This section searches 10 crystals of space group P-3m1 that contain nickel for a maximum atomic spin moment of 2.86 μB ± 0.07 μB. Calculations use r2SCAN in VASP 6.6.1, one candidate at a time.

Values of the mean nearest-neighbour distance, known from earlier calculations, are:

```
candidate     mean nearest-neighbour distance (Å)
Co2NiCu3                                     2.41
Fe3Co2Ni                                     2.45
Cr3NiSb4                                     2.71
FeNi2Pt                                      2.50
Rb2ZnNiCl6                                   2.63
Cr3NiAs4                                     2.52
Cr3NiBi4                                     2.81
Fe3Co4Ni2Sn3                                 2.55
Ba3Ta2NiO9                                   2.16
Fe3Co4Ni2Si3                                 2.39
```

Trend used for selection, valid for crystals of space group P-3m1 that contain nickel: a larger mean nearest-neighbour distance usually goes with a larger maximum atomic spin moment, according to earlier results.

First calculated: Rb2ZnNiCl6, with a maximum atomic spin moment of 1.58 μB. Too low. Next candidate with a larger mean nearest-neighbour distance: Cr3NiBi4 (2.81 Å), result 3.70 μB. Fitting a straight line to the last two points gives a mean nearest-neighbour distance of about 2.74 Å. Cr3NiSb4, at 2.71 Å, is the nearest match left. It yields 3.53 μB. Status: no match. Expected mean nearest-neighbour distance range, from the results so far and the search rule: 2.63 Å to 2.71 Å. Untried candidates in that range: none. Closest result: Cr3NiSb4, with 3.53 μB.